The target is a band gap of 0.40 eV for CaMgZn4As4 (P2/m), to within 0.02 eV. Runs with r2SCAN in VASP at different values of the biaxial strain in the (001) plane are used to locate it. The crystal structures used here had been relaxed beforehand with PBEsol. We were able to run the calculations at -3.6, -2.4, -1.2 and 0 %, and at no other settings.

The initial setting is 0 %, and it gives 0.47 eV.

With the first run at the extreme setting and its value too high, there is no room to move outward. The search proceeds with -2.4 % and obtains 0.18 eV.

The values at -2.4 % and 0 % lie on opposite sides of the target, so -1.2 % is chosen next. The result is 0.39 eV.

This is within the tolerance, and the search ends with three runs in total.

If the runs are interpolated, 0.40 eV itself corresponds to roughly -1.05 %.

All runs discussed so far are summarized in the following table, listed in the sequence in which they were carried out.

```
strain (%)  band gap (eV)
0                    0.47
-2.4                 0.18
-1.2                 0.39
```